At which biaxial strain in the (001) plane does the band gap of TiSiO4 (P2) reach 3.804 eV, within 0.010 eV? This is determined by calculations with PBE in Quantum ESPRESSO. Runs are possible only at the following settings: 0, +1.2, +2.4 and +3.6 %.

The first run is made at 0 %. Result: 3.879 eV. With the first value too high and the first setting already at the edge of the range, all remaining candidates lie on one side. The run at +2.4 % followed, giving 3.721 eV. By a straight line through the two latest results, the target lies at about +1.1 %. The run at +1.2 %, nearest to it, gives 3.801 eV. This meets the target of 3.804 eV within the tolerance. No further runs were made.

The runs described above are tabulated below in order of execution.

```
strain (%)  band gap (eV)
0                   3.879
2.4                 3.721
1.2                 3.801
```